Calculations with PBE in VASP search 11 crystals of space group Cmmm for a mean nearest-neighbour distance of 2.5712 Å, within 0.0400 Å. One candidate is calculated at a time. The mean atomic mass of each candidate is already known. It is listed below.

```
candidate	mean atomic mass (u)
ZrSiS4	41
ZrTi2O	51
Nb2WO8	45
HfVCo4Si4	58
Zr2Ag	97
Sc2InBN4	34
Zr2TiSiO8	32
Zr2HfTiN4	58
Hg4Te3S	152
TiNbSi2	49
Zr3HfC4	63
```

The search was guided by earlier results for crystals of space group Cmmm. In these, the mean nearest-neighbour distance is mostly larger where the mean atomic mass is higher.

1. The search starts with Hg4Te3S. The result is 2.8826 Å.
2. The result is too high. The next crystal, Zr2Ag, has a lower mean atomic mass of 97 u. It yields 3.0312 Å.
3. The result for Zr2Ag goes against the rule of thumb. It lies further from the target. Factors other than the mean atomic mass matter as well. The search goes on. A crystal with a lower mean atomic mass is needed because the last value is too high. The choice falls on TiNbSi2 (mean atomic mass 49 u), which gives 2.5824 Å.

This crystal is therefore the one sought.